**The biaxial strain in the (0001) plane at which Mn3CdSe4 (P3m1) reaches a given volume per atom**

At what biaxial strain in the (0001) plane does the volume per atom of Mn3CdSe4 (P3m1) come to 27.160 Å³, within 0.030 Å³? This is answered by calculations with PBE, carried out in VASP. The settings covered by the runs are 0, +0.8, +1.6 and +2.4 %. No other settings can be checked with this data.

Starting at 0 %, the calculation gives 26.966 Å³. So far the value is too low. It is known that stretching a crystal usually gives it more volume. This points to +1.6 % as the next setting, and the run there gives 27.366 Å³. A linear estimate from the last two runs gives about +0.78 %. The next run is therefore at +0.8 %, the nearest available setting, and the result is 27.172 Å³. This meets the target of 27.160 Å³ within the tolerance. The search took three runs in total.